# A screen of crystals of space group Cm that contain selenium for a target density

Among 10 crystals of space group Cm that contain selenium, one with a density of 5.917 g/cm³ is sought. The tolerance is 0.070 g/cm³. Calculations run one by one with VASP and PBE+D3(BJ).

The candidates and their known mean atomic masses are listed below.

\begin{tabular}{lr}
\hline
candidate & mean atomic mass (u) \\
\hline
Al6Te2Se3S & 57 \\
Ta3MoSe3S5 & 86 \\
Sn4Se3S5 & 73 \\
HfNbSn2Se8 & 95 \\
GaIn3Se4 & 91 \\
Sb4Te3Se3 & 111 \\
BiSb3Te3Se2S & 115 \\
Ga4In2Se3S3 & 70 \\
Zn2Sn2Te3Se3 & 99 \\
Zn2Si2Te3Se3 & 81 \\
\hline
\end{tabular}

Earlier results for crystals of space group Cm that contain selenium show a trend. Those with a higher mean atomic mass mostly have a higher density. This guides the choice of candidate.

For Al6Te2Se3S, the first candidate, the density is 3.606 g/cm³. The result falls short. Next comes Zn2Sn2Te3Se3, with a higher mean atomic mass of 99 u. The calculation gives 5.871 g/cm³. This result meets the target of 5.917 g/cm³. The search ends with this crystal.